Target: a lattice parameter c of 15.0109 Å for ZnPb2F6 (I4/mmm), within 0.0400 Å. I vary the pressure and calculate with rVV10, using the unnamed plane-wave code. Only 0, 2.5, 5 and 7.5 GPa can be computed, so I stay with those.

The first run, at 0 GPa, gives 15.8117 Å. The value so far is too high. Since pressure usually shortens the lattice parameters, I moved to 5 GPa, which gave 15.2291 Å. From a straight line through the last two runs: about 6.9 GPa. Next run at 7.5 GPa, the closest I can use. Result: 14.9937 Å. This result is within the tolerance, so no further runs are needed.